Below, the biaxial strain in the (110) plane is varied for ZnGeP2 (I-42d) until its volume per atom lies within 0.020 Å³ of 19.726 Å³. The calculations were done in VASP 6.6.1 with r2SCAN. Keep in mind that runs exist for -1.5, -1, -0.5 and 0 % only.

The search begins with a run at 0 %. The result is 19.868 Å³. The value so far is too high. Since stretching a crystal usually gives it more volume, the next run moves to -0.5 %, which gives 19.722 Å³.

The result lies within the tolerance, and no further runs are needed. An interpolation between the runs suggests that exactly 19.726 Å³ corresponds to about -0.486 %.